### Tuning of In6TeSe3S2 (single layer) toward a target film height by means of the share of In replaced by Al

The question addressed here is which share of In replaced by Al yields a film height of 5.44 Å for In6TeSe3S2 (single layer), within 0.03 Å. It is answered by PBEsol calculations in the unnamed code. The settings accessible to the calculations are restricted to 0, 16.7, 66.7, 83.3 and 100 %.

Starting at 100 %, the calculation yields 5.00 Å. A value that was too low was obtained at the extreme setting used first, so that only one side of the range was left to be searched. The calculation with 83.3 % gave 5.14 Å.

A linear estimate from the last two runs places the target at about 48 %. The calculation is therefore performed at 66.7 %, the closest available setting, and yields 5.21 Å. A straight line through the last two results reaches the target at about 12 %. The nearest available setting, 16.7 %, gives 5.46 Å. This is within the tolerance of the target, 5.44 Å, and the search was ended after four runs.